The task: find the pressure at which SiC (zinc blende) has a lattice parameter a of 4.2668 Å, within 0.0040 Å. We calculate with PBEsol in ABINIT. The answer has to come from a fixed set of settings, because runs are possible only at 0, 5, 10 and 15 GPa.

The first run, at 0 GPa, gives 4.3538 Å. The last value is too high, and pressure usually shortens the lattice parameters. So we step to 10 GPa, where the calculation returns 4.2938 Å. A straight line through the last two runs reaches the target at about 14.5 GPa. The nearest available setting is 15 GPa, which gives 4.2673 Å. The result matches 4.2668 Å within the tolerance, which ends the search.